Looking through crystals that contain yttrium to match a required band gap

The task was to find which of 12 crystals that contain yttrium had a band gap of 0.61 eV, within 0.07 eV. The band gap was calculated with PBEsol in VASP 6.6.1 for one candidate at a time.

The mean atomic mass of each candidate was already known and is listed in the following table.

```
candidate     structure  mean atomic mass (u)
YMg2           P6_3/mmc                  45.8
LiY2Pt          Heusler                  95.0
YAuO3               R32                  66.8
RbYCdN2            P222                  63.0
Y4AlGaIn4N10       P2/m                  52.6
YGa2InN4            I-4                  49.9
YMgGaO4            I4mm                  35.3
YCoNi4             Cmmm                  63.8
Y3CdN             Pm-3m                  78.6
YScIn2N4           P2/m                  52.4
Y5InN6             P2/m                  53.6
Y2CdS4           spinel                  59.8
```

For crystals that contain yttrium, earlier results had shown that a higher mean atomic mass mostly went with a smaller band gap. The next candidate was chosen with this in mind. The first candidate was YCoNi4, with a calculated band gap of 0.00 eV. To bring the value up, a candidate with a lower mean atomic mass was needed. The choice was Y5InN6, at 53.6 u, and its result was 0.56 eV. This was the crystal that was being looked for, so the search ended.